For Zn2AlGa3O8 (R-3m), we look for the biaxial strain in the (0001) plane at which the band gap comes to 2.759 eV, allowing 0.009 eV either way. We use PBEsol in VASP for each calculation. One practical point before we go on: calculations can be done only at -0.75, 0, +0.75 and +1.5 %.

For a start, we try 0 %, which gives 2.786 eV. This value is above the target. With only one run, we cannot yet tell which direction helps, so we try -0.75 % next and get 2.828 eV.

With a straight line through the two latest results, we expect the target near +0.48 %. The nearest setting we have is +0.75 %, and there we get 2.740 eV. Neither 0 % nor +0.75 % gets within the tolerance, even though the target of 2.759 eV lies between their results and no setting lies between them. We take +0.75 % as the closest, with 2.740 eV. For a rough idea, a straight line between the two results meets the target at about +0.44 %.